We calculate the density of 11 crystals of four elements one by one with MACE-MPA-0 in MACE until one lands within 0.10 g/cm³ of 7.83 g/cm³.

Each candidate's mean atomic mass is already known and appears below.

\begin{tabular}{lr}
\hline
candidate & mean atomic mass (u) \\
\hline
SiGe4SnN8 (Pm) & 39 \\
ZrHf2GeO8 (C2/m) & 54 \\
NaLaHf2Te6 (Amm2) & 128 \\
Li2Zn2AsP (P-4m2) & 42 \\
Y2Ni2BiSb (R3m) & 104 \\
Ba2YCu3O7 (Pmmm) & 51 \\
Pb5TeSeS3 (R3m) & 134 \\
Zr2HfTiO8 (P-4m2) & 45 \\
Mg2GeSnO6 (C2/m) & 34 \\
Al5SbAs2P2 (I-4m2) & 47 \\
ScAlCu2O4 (C2/m) & 33 \\
\hline
\end{tabular}

Earlier results for crystals of four elements show that a higher mean atomic mass mostly goes with a higher density. This guides the choice of the next candidate.

The first calculation, for Mg2GeSnO6, returns a density of 5.37 g/cm³.

That is too low, so the next candidate has a higher mean atomic mass: Y2Ni2BiSb, at 104 u. It gives 7.78 g/cm³.

This crystal meets the target of 7.83 g/cm³, so the search ends after two runs.